Calculations with PBEsol in VASP 6.6.1 are used to find out at which pressure the lattice parameter c of MgZnCdO3 (Cm) equals 4.61 Å, within 0.01 Å. Only the following settings are available for runs: 0, 4, 8 and 12 GPa.

At 12 GPa, the starting point, the result is 4.56 Å. At this stage the value is too low. Physics helps with the next step: pressure usually shortens the lattice parameters. We therefore choose 4 GPa, which gives 4.67 Å. If the value changes linearly, the target lies at about 8.4 GPa. So we take 8 GPa, the nearest setting, and find 4.62 Å. This result is close enough to the target of 4.61 Å, and we stop here after three runs.